Tuning the transverse strain of NbAlO4 (C2/m) by varying the strain along [100] under uniaxial stress

We look for the strain along [100] under uniaxial stress that brings the transverse strain of NbAlO4 (C2/m) to -0.74 %, with a tolerance of 0.07 %, using MACE-MPA-0 calculations in MACE. Calculations are possible at -2.4, -1.2, +1.2 and +2.4 %, but not at any setting in between.

Starting at -1.2 %, we obtain 0.37 %. At this stage the value is too high. We know that a crystal that is stretched in one direction usually shrinks across it, so we move to +2.4 % and obtain -0.72 %. The target of -0.74 % is met within the tolerance, and the search ends here.